One at a time, candidates from 12 crystals of space group R-3m are calculated with MACE-MPA-0 in MACE 0.3.16 until one shows a mean nearest-neighbour distance of 2.729 Å, within 0.050 Å.

The mean atomic mass of each candidate is already known and is listed below.

| candidate | mean atomic mass (u) |
|---|---|
| FeAu | 126.41 |
| Si3Ge | 39.22 |
| LaSm | 144.63 |
| Li3PdOs3O8 | 55.06 |
| Hf5SnN8 | 80.23 |
| Rb5AuSb2 | 108.48 |
| LiFe6Ge4 | 57.50 |
| CdSnS2 | 73.81 |
| FeNi4Au2 | 97.79 |
| Si5CN8 | 18.89 |
| Zr2HfSiO8 | 43.08 |
| Sn5Te4Se | 118.29 |

The choice of candidates rests on earlier results for crystals of space group R-3m: in these, a higher mean atomic mass usually comes with a larger mean nearest-neighbour distance. For Si5CN8, the first candidate, the calculated mean nearest-neighbour distance is 1.808 Å. To raise the value, a crystal with a higher mean atomic mass is needed. Hf5SnN8, with 80.23 u, gives 2.109 Å. This is too low, so a crystal with a higher mean atomic mass comes next: FeAu, with a mean atomic mass of 126.41 u. It gives 2.763 Å. The result agrees with 2.729 Å within the tolerance, which identifies this crystal as the one sought.